### A target lattice thermal conductivity at 300 K among crystals that contain sodium

We now seek, among 16 crystals that contain sodium, a crystal with a lattice thermal conductivity at 300 K of 8.19 W/(m K), allowing 0.50 W/(m K). The lattice thermal conductivity at 300 K is obtained with PBEsol in Quantum ESPRESSO 7.5 for one candidate after another. The following table gives, for each candidate, the transverse speed of sound obtained in earlier calculations.

<table>
<tr><th>candidate</th><th>structure</th><th>transverse speed of sound (km/s)</th></tr>
<tr><td>NaScO2</td><td>R-3m</td><td>4.60</td></tr>
<tr><td>NaTlO2</td><td>R-3m</td><td>2.29</td></tr>
<tr><td>NaF</td><td>rock salt</td><td>3.38</td></tr>
<tr><td>NaZnAs</td><td>P4/nmm</td><td>2.28</td></tr>
<tr><td>NaMgAs</td><td>P4/nmm</td><td>2.66</td></tr>
<tr><td>NaBO2</td><td>I-42d</td><td>5.38</td></tr>
<tr><td>Na2S</td><td>antifluorite</td><td>3.12</td></tr>
<tr><td>Cs2NaYF6</td><td>Fm-3m</td><td>2.08</td></tr>
<tr><td>Na2O</td><td>antifluorite</td><td>3.63</td></tr>
<tr><td>NaNbO2</td><td>P6_3/mmc</td><td>4.09</td></tr>
<tr><td>NaNbS2</td><td>P6_3/mmc</td><td>3.51</td></tr>
<tr><td>NaZnP</td><td>P4/nmm</td><td>2.83</td></tr>
<tr><td>Na2HgO2</td><td>I4/mmm</td><td>1.99</td></tr>
<tr><td>Na2Se</td><td>antifluorite</td><td>2.39</td></tr>
<tr><td>NaNbSe2</td><td>P6_3/mmc</td><td>2.74</td></tr>
<tr><td>NaInO2</td><td>R-3m</td><td>3.22</td></tr>
</table>

In earlier results for crystals that contain sodium, the crystals whose transverse speed of sound is higher mostly have a lattice thermal conductivity at 300 K that is higher. This trend guides the choice. Starting with Cs2NaYF6, we find a lattice thermal conductivity at 300 K of 0.77 W/(m K). This is too low, so the next candidate should have a higher transverse speed of sound: Na2S, with a transverse speed of sound of 3.12 km/s. It gives 5.72 W/(m K). The two latest results, taken on a straight line, point to a transverse speed of sound of roughly 3.64 km/s. We choose Na2O, whose transverse speed of sound of 3.63 km/s is the nearest remaining, and obtain 7.97 W/(m K). Since the result is within the tolerance, the search has found its crystal.